Finding the strain along [11-20] under uniaxial stress that gives MoSeS (R3m) its wanted minimum direct gap

For MoSeS (R3m), we search for the strain along [11-20] under uniaxial stress that yields a minimum direct gap of 1.573 eV within 0.007 eV, running PBE+D3(BJ) calculations in VASP. Only the settings 0, +1, +2 and +3 % enter the calculations, so the answer must come from among them.

Starting at 0 %, we find 1.670 eV. With the first run at the edge of the range and its value too high, every remaining candidate lies on one side. The search turns to +1 % and obtains 1.624 eV. A linear estimate places the target at about +2.1 %. Taking the nearest available setting, +2 %, we obtain 1.574 eV. This is within the tolerance of the target value, so the search ends.